Target: a minimum direct gap of 0.73 eV for NiSi3P4 (I-42m), tolerance 0.01 eV. Variable: biaxial strain in the (001) plane. Calculations: MS2 in VASP 6.6.1. Structural relaxation was done separately, with r2SCAN, prior to these calculations. The set of permitted settings is -1, 0, +1 and +2 %. Runs outside this set are not possible.

The search starts at +1 %, which gives 0.65 eV. This is below the target. One run does not show which direction to go, so a second run is made at +2 %. It gives 0.62 eV.

From a straight line through the two latest results, the target falls at roughly −1.7 %. The closest available setting is −1 %. It yields 0.73 eV. The target of 0.73 eV is met within tolerance, and the search stops here.